Memo: share of Ti replaced by Zr needed to reach a target maximum zone-centre vibration frequency for TiSe2 (single layer)

To find the share of Ti replaced by Zr that brings the maximum zone-centre vibration frequency of TiSe2 (single layer) to 267 cm⁻¹ (within 3 cm⁻¹), a series of r2SCAN calculations was run in the unnamed code. Only the following settings can be checked: 0, 33.3, 66.7 and 100 %.

First, at 33.3 %: 293 cm⁻¹. That is too high, and one run does not show which way to go. A second run at 0 % gives 310 cm⁻¹.

Going the other way, a run at 66.7 % gives 276 cm⁻¹. From the last two points, a linear estimate places the target at about 84 %. The run at 100 %, the closest setting, returns 260 cm⁻¹. The search ends without a match. The target of 267 cm⁻¹ lies between the results for 66.7 % and 100 %, two neighbouring settings, but neither is within tolerance. The closest is 100 %, with 260 cm⁻¹. A straight line between the two results reaches the target at about 85 %.